A Young's modulus of 120.79 GPa, within 4.00 GPa, is the target. The 8 candidates are crystals that contain calcium, and each is calculated individually with LDA in VASP.

The candidates are listed below together with their volume per atom. Each value is taken from earlier calculations.

```
candidate,structure,volume per atom (Å³)
BaCaLi2H6,Fm-3m,10.4
SrCaO2,R-3m,14.7
Ca2PI,R-3m,27.4
SrCaTe2,P4/mmm,32.7
CaTl,CsCl type,26.5
CaBe2As2,P-3m1,16.8
Ca2ZnO3,P-3m1,11.7
CaAgAs,P6_3/mmc,20.8
```

Earlier results for crystals that contain calcium point to a relation between volume per atom and Young's modulus. A larger volume per atom mostly comes with a lower Young's modulus. The search is guided by this relation. The first calculation is for Ca2PI. It yields a Young's modulus of 64.10 GPa. Since the result is too low, CaBe2As2 is chosen next for its smaller volume per atom of 16.8 Å³. It yields 127.54 GPa. Since the result is too high, CaAgAs is chosen next for its larger volume per atom of 20.8 Å³. It yields 92.24 GPa. The search ended after three runs without a match. The results so far and the rule that guided the search place the wanted crystal at a volume per atom between 16.8 Å³ and 20.8 Å³. None of the untried candidates has a volume per atom in that interval. The closest result was that of CaBe2As2, at 127.54 GPa.